Finding the strain along [010] under uniaxial stress that gives W2Mo2Te7Se (Pm) a desired volume per atom

At which strain along [010] under uniaxial stress does the volume per atom of W2Mo2Te7Se (Pm) come to 25.94 Å³, within 0.01 Å³? We settle this by calculations with rev-vdW-DF2 in CP2K. Calculations are available only at the following settings: -1.5, -1, -0.5 and 0 %.

Starting at 0 %, the result is 26.09 Å³.

The value so far is too high. Since stretching a crystal usually gives it more volume, the next setting to try is -1 %, which gives 25.94 Å³.

That is close enough to the target of 25.94 Å³, and the search stops.